Among 12 crystals of space group P3m1, one with an estimated Vickers hardness of 7.84 GPa, within 0.70 GPa, is sought. Candidates are calculated one at a time with PBE in VASP.

From earlier calculations, the bulk modulus of every candidate is already known.

| candidate | bulk modulus (GPa) |
|---|---|
| Si3Sn | 68 |
| Si5SnC6 | 192 |
| Ga2InP3 | 69 |
| GaInP2 | 65 |
| AlIn2As2P | 59 |
| GaIn2P3 | 63 |
| Si4GeSn | 70 |
| Ga3As2P | 65 |
| GaAlAs2 | 64 |
| SiC | 213 |
| Ga2InSbP2 | 57 |
| Al2InN3 | 163 |

Among crystals of space group P3m1, a higher bulk modulus mostly goes with a higher estimated Vickers hardness, according to earlier results. The choice of candidate follows this. The first calculation, for Si3Sn, gives 6.65 GPa. Too low, so the search moves to a higher bulk modulus. Si4GeSn, at 70 GPa, gives 7.43 GPa. This crystal meets the target within the tolerance, which ends the search.